**Finding a crystal with a chosen mean nearest-neighbour distance among crystals of four elements**

The target is a mean nearest-neighbour distance of 2.56 Å, within 0.03 Å, among 11 crystals of four elements. Calculations with MACE-MPA-0 in MACE 0.3.16 were done for one candidate at a time. Below is a table of the candidates with their mean atomic mass, which is already known.

<table>
<tr><th>candidate</th><th>mean atomic mass (u)</th></tr>
<tr><td>KLuSn2O6 (P4/mmm)</td><td>54.7</td></tr>
<tr><td>KYHf2O6 (Amm2)</td><td>58.1</td></tr>
<tr><td>Nb6AlSnC2 (Fm-3m)</td><td>72.7</td></tr>
<tr><td>Ta2VCN2 (Amm2)</td><td>75.5</td></tr>
<tr><td>Ca3Zn3B2N6 (I4mm)</td><td>30.1</td></tr>
<tr><td>GeSb2Te2S2 (Cm)</td><td>90.8</td></tr>
<tr><td>AlIn2Sb2As (F222)</td><td>95.8</td></tr>
<tr><td>ZnCu2SiTe4 (I-42m)</td><td>91.4</td></tr>
<tr><td>Zr6HfTaSi8 (Pm)</td><td>70.7</td></tr>
<tr><td>ScAlIn4N6 (Cm)</td><td>51.3</td></tr>
<tr><td>BaHfSi3O9 (P-6c2)</td><td>38.9</td></tr>
</table>

Previous results indicate that, for crystals of four elements, those with a higher mean atomic mass tend to have a larger mean nearest-neighbour distance as well. I used this to select the candidates.

The search started with BaHfSi3O9, giving a mean nearest-neighbour distance of 1.75 Å. The result falls short of the target, so GeSb2Te2S2 was chosen for its higher mean atomic mass (90.8 u). It gives 2.58 Å. This lies close enough to the target of 2.56 Å, so the search ended with this crystal after two runs.